## Protocol: setting the minimum optical phonon frequency of MgO (wurtzite) through the biaxial strain in the (11-20) plane

Target: a minimum optical phonon frequency of 164.49 cm⁻¹ for MgO (wurtzite), within 1.00 cm⁻¹, reached by adjusting the biaxial strain in the (11-20) plane. Method: rigid-ion Morse, in LAMMPS. We can perform runs at -3, -1.5, 0, +1.5 and +3 %, but at no other settings.

Starting at 0 %, the result is 160.10 cm⁻¹. The value is too low so far. To learn how it responds, the next run is at −3 %, giving 164.39 cm⁻¹. That is within the tolerance, and no further run is needed.